Which of 9 crystals that contain fluorine has an exciton binding energy of 1.11 eV, within 0.05 eV? We calculate the exciton binding energy for one candidate at a time with HSE06+BSE in VASP. Structure relaxation was done separately, with HSE06, before these runs. For each candidate the refractive index at 589 nm with excitons is already known from previous calculations, as shown below.

| candidate | structure | refractive index at 589 nm, with excitons |
|---|---|---|
| BaGeF6 | R-3m | 1.562 |
| BaSiF6 | R-3m | 1.520 |
| SrF2 | fluorite | 1.564 |
| Ca3PbF8 | Pm-3m | 1.681 |
| PbF2 | fluorite | 2.019 |
| CaPbF4 | P4/mmm | 1.815 |
| CaPb3F8 | Pm-3m | 1.941 |
| BaSnF6 | R-3m | 1.581 |
| NaBF4 | Cmcm | 1.346 |

Earlier results for crystals that contain fluorine show that those with a higher refractive index at 589 nm with excitons mostly have a smaller exciton binding energy. This guides the choice of the next candidate.

First we calculate PbF2: the exciton binding energy is 0.82 eV.

Since the value is below the target, the next choice is CaPb3F8, whose refractive index at 589 nm with excitons is lower at 1.941. The result is 1.01 eV.

We need a higher value and therefore a lower refractive index at 589 nm with excitons. The next candidate, CaPbF4 (1.815), yields 1.09 eV.

This is the crystal the search was looking for.